## On the thickness of a film with (0001) faces required for a target electron affinity in MgTiO3 (R-3)

This section determines the thickness of a film with (0001) faces at which the electron affinity of MgTiO3 (R-3) reaches 1.475 eV, within 0.003 eV. The answer is obtained from HSEsol calculations in the unnamed plane-wave code. Geometries were taken from a prior relaxation with PBE. The available runs are restricted to the settings 4.7, 9.4, 14 and 18.7 Å.

The first run, at 9.4 Å, gives 1.495 eV.

This is above the target, and a single run does not show in which direction to move. A second run is therefore made at 18.7 Å. It gives 1.466 eV.

The target is bracketed by the runs at 9.4 Å and 18.7 Å. The next run, at 14 Å, gives 1.474 eV.

This meets the target within the tolerance, and the search is concluded.